This search looks for the share of Pt replaced by Cu that gives CoPtO2 (R-3m) a density of 10.201 g/cm³ ± 0.300 g/cm³. The runs are made with r2SCAN in VASP. Results can be obtained at 0, 25, 50, 75 and 100 % only.

The search begins at 100 %, which gives 6.532 g/cm³. At the extreme setting of the first run, the value is too low. This leaves settings on one side only. The search moves to 50 %. It gives 9.114 g/cm³.

A linear estimate from the last two runs puts the target at about 29 %. The closest setting on offer is 25 %. It gives 10.360 g/cm³. This is within the tolerance of the target. The search ends with three runs in total.

The table lists each run described above, in order.

```json
[
  {"share replaced (%)": 100, "density (g/cm³)": 6.532},
  {"share replaced (%)": 50, "density (g/cm³)": 9.114},
  {"share replaced (%)": 25, "density (g/cm³)": 10.360}
]
```